## Adjusting the pressure to set the lattice parameter c of Al7As2P3N2 (Cm)

We want to find the pressure at which Al7As2P3N2 (Cm) has a lattice parameter c of 10.596 Å, give or take 0.010 Å. The runs use LDA in CP2K 2026.2. Keep in mind that calculations can be run only at 0, 1.5, 3 and 6 GPa, so the answer has to be one of these settings.

We start at 0 GPa and obtain 10.839 Å.

The result so far is too high, and pressure usually shortens the lattice parameters. On that basis the search continues with 1.5 GPa, which returns 10.774 Å.

A straight line through the last two runs reaches the target at about 5.6 GPa. The nearest available setting is 6 GPa, which gives 10.594 Å.

The result lies within the tolerance, which completes the search after three runs.